Setting the lattice parameter a of ScTaGe4 (F222) through the choice of share of Ge replaced by Pb

We look for the share of Ge replaced by Pb that brings the lattice parameter a of ScTaGe4 (F222) to 5.56 Å, to within 0.04 Å, with PET-OMAD-S calculations run in UPET. The available settings are 0, 25, 50, 75 and 100 %, and no others.

The run at 75 % comes first and returns 5.75 Å.

Too high. With a single point the direction is unknown, so we try 50 %, which gives 5.57 Å. That meets the target 5.56 Å within the tolerance. Search complete after two runs.